Control of the minimum optical phonon frequency of Cu3Au (Cu3Au type) by the strain along [001] under uniaxial stress

For Cu3Au (Cu3Au type), the strain along [001] under uniaxial stress is sought at which the minimum optical phonon frequency comes to 116.3 cm⁻¹ within 0.7 cm⁻¹. The runs use PBEsol in VASP. Calculations are available only at the following settings: 0, +1, +2 and +3 %.

The run at 0 % comes first and gives 126.6 cm⁻¹.

Because the first setting lay at the limit of the range and the value came out too high, only one side is left to search. The run at +1 % gives 121.5 cm⁻¹.

A linear estimate from the last two runs points to about +2.0 %. The closest setting available is +2 %, which gives 117.8 cm⁻¹.

The last step fell short of the target, so the search continues to +3 %, which gives 114.2 cm⁻¹.

The search ends without a setting that meets the target. The settings +2 % and +3 % are adjacent, and their results enclose 116.3 cm⁻¹, yet both lie outside the tolerance. Of the two, +2 % comes closest with 117.8 cm⁻¹. Interpolating linearly gives about +2.4 %.

The runs described above are listed below in the order in which they were made.

\begin{tabular}{lr}
\hline
strain (\%) & min. optical phonon at Γ (cm⁻¹) \\
\hline
0 & 126.6 \\
1 & 121.5 \\
2 & 117.8 \\
3 & 114.2 \\
\hline
\end{tabular}